Screening crystals with the Heusler structure for a target elastic constant C11

Which of 8 crystals with the Heusler structure has an elastic constant C11 of 169.5 GPa, to within 4.0 GPa? To answer this, the elastic constant C11 is calculated candidate by candidate with PET-OMAD-S, using UPET.

The table below gives, for each candidate, the mean nearest-neighbour distance obtained in earlier calculations.

\begin{tabular}{lr}
\hline
candidate & mean nearest-neighbour distance (Å) \\
\hline
MgInNi2 & 2.6417 \\
MgZnAg2 & 2.7607 \\
LuNi2Sn & 2.7351 \\
Ni2AgSn & 2.6325 \\
LuTlCu2 & 2.8237 \\
Mg2ZnAg & 2.8275 \\
Li2AgSn & 2.7727 \\
ZrInCu2 & 2.7465 \\
\hline
\end{tabular}

Among crystals with the Heusler structure, a larger mean nearest-neighbour distance has in earlier results mostly gone together with a lower elastic constant C11. The search uses this to decide which candidate to try.

The calculation for ZrInCu2, the first candidate, yields 157.1 GPa. To raise the value toward the target, a crystal with a smaller mean nearest-neighbour distance is chosen next: LuNi2Sn, at 2.7351 Å, which gives 171.9 GPa. This crystal thus meets the target within the tolerance, which concludes the search after two runs.